BiSbTe3 (R3m): setting the band gap by pressure

Goal of this search: a band gap of 0.183 eV for BiSbTe3 (R3m), with a tolerance of 0.005 eV. The setting varied is pressure. Calculations use HSEsol in VASP 6.6.1. Structure relaxation was done separately, with PBE+D3(BJ). Only a limited set of settings is available. It consists of 0, 1.5, 3 and 4.5 GPa.

The search begins at 4.5 GPa, with a result of 0.162 eV.
Because the first run sat at the end of the range and came out too low, only one side can be searched. 3 GPa is tried next. It yields 0.181 eV.
This is within the tolerance. The search ends.